We have 11 crystals that contain gallium. We want one with a minimum direct gap of 1.50 eV, give or take 0.10 eV. Each candidate is calculated separately with LDA in VASP. The atoms were not relaxed in these runs. That step had been done before, with PBE. The mean atomic mass is available for all candidates. Here are the values:

```
candidate	structure	mean atomic mass (u)
AlGaWO6	P-42_1m	41.84
Al3GaSe6	R3	62.45
Sc3AlGaN5	R3m	30.16
LiGaIr4O8	F-43m	69.54
ScGaSi2O7	C2	25.71
AlGa4P5	I-4m2	46.07
Lu2GaInO6	P-6m2	63.05
AlGaSeO6	P-42_1m	30.19
Al2Ga2InAs5	Cm	68.28
Y6GaInN8	C2/m	51.88
GaPO4	P3_121	27.45
```

We can lean on earlier results for crystals that contain gallium. In those, the minimum direct gap is mostly smaller where the mean atomic mass is higher. So we pick candidates with that in mind.

The first candidate is Al3GaSe6. Its minimum direct gap comes out at 0.44 eV.

The value is below the target. Next comes a crystal with a lower mean atomic mass: Y6GaInN8, at 51.88 u. Its result is 0.86 eV.

Too low. We move to AlGa4P5, whose mean atomic mass is lower at 46.07 u. That gives 1.47 eV.

This meets 1.50 eV within the tolerance. So the search has found its crystal.